Among 10 crystals of space group R3m, we look for a minimum direct gap of 0.32 eV within 0.06 eV. Candidates are run one after another with r2SCAN in VASP. Prior to these calculations, each structure was relaxed using PBE.

For guidance, the known mean atomic mass of every candidate is listed here.

| candidate | mean atomic mass (u) |
|---|---|
| GeSnSe2 | 87 |
| AlIn3As4 | 84 |
| Zn5Se2S3 | 58 |
| Al2SbP | 52 |
| AlSb4P5 | 67 |
| ScAlO3 | 24 |
| TiSn3TeS7 | 63 |
| Zn3AlInO6 | 39 |
| MgZn3CdO5 | 41 |
| ZnCdO2 | 52 |

Earlier results for crystals of space group R3m show that those with a higher mean atomic mass mostly have a smaller minimum direct gap. This guides the choice of candidates.

For Zn5Se2S3, the first candidate, the result is 1.93 eV. With the result too high, we turn to AlIn3As4, which has a higher mean atomic mass (84 u). Result: 0.30 eV. The search is therefore over: this crystal meets 0.32 eV.